Calculations with PBE, performed in CP2K, are used to find the thickness of a film with (010) faces that brings the ionisation energy of AlIn2N3 (Imm2) to 5.096 eV within 0.002 eV. All calculations were performed on structures previously relaxed with PBEsol. Runs are possible at 5.1, 10.2, 15.2 and 20.3 Å only, and no other settings were considered.

A first run at 5.1 Å gives 4.653 eV. With the first run placed at the extreme setting and its value too low, all remaining candidates lay on one side. Of these, 10.2 Å was calculated next and yielded 5.074 eV. Since the last step was in the right direction but insufficient, the setting is moved on to 20.3 Å, giving 5.096 eV. Since the deviation from 5.096 eV is within the tolerance, this setting was accepted and the search was terminated after three runs.